# Finding a suitable volume per atom among crystals of space group P-6m2

The aim is to find, among 12 crystals of space group P-6m2, a crystal with a volume per atom of 15.9 Å³, allowing 0.3 Å³. Calculations with r2SCAN in the unnamed plane-wave code are done for one candidate after another.

We start from the mean atomic mass of the candidates, which is known and listed here.

```
candidate    mean atomic mass (u)
Nb6AlSiC4                    55.0
NbCo6Mo                      67.8
Zr3HfN4                      63.5
Au3Pt                       196.5
Ni3CuSn2                     79.5
Ge3C                         57.5
La2BeSb2S                    93.7
ZrCo6Si3Ge3                  57.5
TaNb3N4                      64.5
TiAlW                        86.2
ZrPd6Si3Ge3                  79.4
RuMo3N4                      55.6
```

Earlier results for crystals of space group P-6m2 show that those with a higher mean atomic mass mostly have a larger volume per atom. This trend guides the choice among the candidates.

1. The first candidate is Nb6AlSiC4, and its volume per atom comes out as 13.2 Å³.
2. Being below the target, this result leads us to NbCo6Mo, which has a higher mean atomic mass of 67.8 u. The calculation returns 11.4 Å³.
3. Against the guiding tendency, NbCo6Mo ends up further from the target, a reminder that the mean atomic mass is not all that counts. We carry on. Since the value is too low, we move to a crystal with a higher mean atomic mass, namely La2BeSb2S at 93.7 u. Its result is 34.9 Å³.
4. The last two results, joined by a straight line, point to a mean atomic mass of about 72.8 u. We take ZrPd6Si3Ge3, whose mean atomic mass of 79.4 u is closest, and obtain 15.8 Å³.

This crystal is therefore the one being looked for, and the search stops.